**LaRhGe3 (I4mm): matching a target volume per atom by adjusting the biaxial strain in the (001) plane**

Using VASP 6.6.1 with r2SCAN, we search for the biaxial strain in the (001) plane at which LaRhGe3 (I4mm) has a volume per atom of 20.30 Å³, to within 0.03 Å³. Runs can be done at -1, 0, +1 and +2 %, but not at any setting in between or beyond.

The search begins at 0 %, with a result of 19.84 Å³. So far the value is too low. Since stretching a crystal usually gives it more volume, the next setting to try is +1 %, which gives 20.06 Å³.

A straight line through the last two runs reaches the target at about +2.1 %. The nearest available setting is +2 %, which gives 20.28 Å³. That is close enough to the target of 20.30 Å³, so the search ends after three runs.